### Density of Pt2SiGe (Pmma) as a function of biaxial strain in the (001) plane

This entry tracks a search over biaxial strain in the (001) plane for Pt2SiGe (Pmma). The target is a density of 13.727 g/cm³ within 0.030 g/cm³, and each run uses PBEsol in VASP. Of all possible settings, only -2, -1, 0, +1 and +2 % can be used in a run.

At -2 %, the first calculation returns 13.896 g/cm³.
Because stretching a crystal usually lowers its density, a value that is too high means stepping toward 0 %. Result: 13.556 g/cm³.
Fitting a straight line to the last pair of runs points to about -1.0 %. At -1 %, the nearest setting on offer, the result is 13.727 g/cm³.
This meets the tolerance. Search finished.

For reference, here are the runs above in the sequence they were carried out.

\begin{tabular}{lr}
\hline
strain (\%) & density (g/cm³) \\
\hline
-2 & 13.896 \\
0 & 13.556 \\
-1 & 13.727 \\
\hline
\end{tabular}